### Finding a target elastic constant C12 among crystals that contain gallium

Among 13 crystals that contain gallium, one with an elastic constant C12 of 97.10 GPa, within 5.00 GPa, is sought. Calculations use LDA in the unnamed plane-wave code, for one candidate at a time. The volume per atom of each candidate is known from earlier calculations. The values are listed below.

```
candidate              volume per atom (Å³)
Y2ScGaN4 (R-3m)                        12.0
KNaGa3 (I4/mmm)                        23.9
AlGa4In3P8 (R3m)                       21.5
Ga2AsP (R3m)                           20.7
AlGaIn2O6 (P-6m2)                      10.9
ScAlGa2Se6 (R3)                        21.1
AlGa2N3 (P3m1)                         10.8
Sc2GaCo (P4/mmm)                       15.8
GaNiAs (half-Heusler)                  14.7
Ga2InN3 (P3m1)                         12.3
GaAs (wurtzite)                        22.0
MnGaCo2 (Heusler)                      10.8
ScGa2N3 (P3m1)                         11.9
```

Earlier work on crystals that contain gallium shows a trend. A larger volume per atom mostly comes with a lower elastic constant C12. The next candidate is chosen with this in mind.

1. For Ga2InN3, the first candidate, the elastic constant C12 is 118.90 GPa.
2. This lies above the target. We therefore try GaNiAs, whose volume per atom is larger, at 14.7 Å³. Its result is 112.82 GPa.
3. The last two results define a straight line. It meets the target at a volume per atom of about 20.9 Å³. Ga2AsP, at 20.7 Å³, is nearest among those left. It yields 48.53 GPa.
4. A straight line through the last two results puts the target at a volume per atom of about 16.2 Å³. Of the crystals left, Sc2GaCo comes nearest, with 15.8 Å³. It gives 100.29 GPa.

This crystal meets the target of 97.10 GPa. No more candidates need testing.